How the band gap of Sr3Hf2O7 (I4/mmm) depends on biaxial strain in the (001) plane

The target is a band gap of 3.843 eV for Sr3Hf2O7 (I4/mmm), within 0.020 eV. I varied the biaxial strain in the (001) plane and calculated each setting with PBE in the unnamed code. The settings available to me are -1.6, -0.8, 0, +0.8 and +1.6 %, and nothing in between.

The first run, at 0 %, gives 3.683 eV. The result falls short of the target. One run can't tell me which way to move, so I tried +0.8 % as well. It came out at 3.603 eV. A linear estimate through the last two runs points to about -1.60 %. -1.6 % is the nearest setting available, and it gives 3.855 eV. That result meets the target within the tolerance. No further runs are needed.